Using PBEsol in VASP 6.6.1, we calculate the mean nearest-neighbour distance of 10 crystals of three elements one at a time until one lies within 0.0400 Å of 2.0398 Å. Below, the candidates are listed with their known mean atomic mass.

```
candidate	mean atomic mass (u)
CsBrF6 (R-3)	40.85
EuGeSb2 (P3m1)	117.03
Mg4CdTe5 (R3m)	84.76
SrAu2As2 (P4/nmm)	126.28
In6Sb5As (Pm)	114.39
YScAg2 (P4/mmm)	87.40
Zr2Si3Ge (Amm2)	56.56
LiMgH2 (P4/mmm)	8.32
Sn3Te2Se (P-3m1)	115.05
HfSnTe4 (Imma)	134.60
```

Earlier results for crystals of three elements suggest a rule. Those with a higher mean atomic mass mostly show a larger mean nearest-neighbour distance, and this steers the choice. Starting with YScAg2, we get 3.0197 Å. We need a lower value and therefore a lower mean atomic mass. The next candidate, LiMgH2 (8.32 u), yields 2.0422 Å. This crystal meets the target of 2.0398 Å, and the search stops here.